The goal is a formation energy of -0.60 eV/atom, within 0.05 eV/atom, among 9 crystals that contain sulfur. We calculate candidates one by one with PBE+D3(BJ) in GPAW.

For each candidate we already know the mean atomic mass, as listed below.

```
candidate      structure  mean atomic mass (u)
Sn4Te3S5              Cm                  84.8
ZrHf2TeS5             Cm                  81.8
LiTi3S6            P-3m1                  34.3
VWS4               P-6m2                  60.5
Zr4TeSe6S           P3m1                  83.2
VReMo2S8           P-6m2                  57.1
Pt2Sn2SeS7          P3m1                  77.6
Sb2Te2S             P3m1                 106.2
AlGa2In3Se4S2         Cm                  74.2
```

Earlier results for crystals that contain sulfur show that those with a higher mean atomic mass mostly have a higher formation energy. We use this to guide the choice. First comes Pt2Sn2SeS7, with a result of -0.46 eV/atom. This is too high, so we move to a crystal with a lower mean atomic mass: VWS4, with 60.5 u. It gives -0.98 eV/atom. Fitting a straight line to the last two results gives about 73.0 u for the mean atomic mass. The closest candidate left is AlGa2In3Se4S2 (74.2 u), which yields -0.57 eV/atom. That hits the target: AlGa2In3Se4S2 gives -0.57 eV/atom, and the search ends after three runs.